Adjustment of the pressure for a chosen bulk modulus of CaF2 (fluorite)

The question here is at which pressure the bulk modulus of CaF2 (fluorite) reaches 106 GPa, within 3 GPa. I answered it with PBEsol calculations in Quantum ESPRESSO. I could run the calculations only at the following settings: 0, 4, 8 and 16 GPa.

A first run at 0 GPa resulted in 87 GPa. At the extreme setting used first, the result came out too low. This left settings on one side only, and the following run, at 8 GPa, gave 122 GPa. From a straight line through the previous two runs, I estimated about 4.3 GPa. The nearest setting available was 4 GPa, where the value came out as 105 GPa. This falls within the tolerance, and the search was complete.